Aim: the share of Ge replaced by Sn that brings the band gap of SiGe3O8 (C2/m) to 4.16 eV, within 0.05 eV. Method: HSE06@PBE in GPAW. The geometries had been relaxed with PBEsol before I ran these calculations. I can run the calculations only at the following settings: 0, 33.3, 66.7 and 100 %.

My first calculation is at 33.3 %, with a result of 3.67 eV.

The value is too low, but I do not yet know the direction. At 100 %, I obtain 3.14 eV.

I reverse the direction and run at 0 %. It yields 4.16 eV.

With this the target is met, and I close the search after three runs.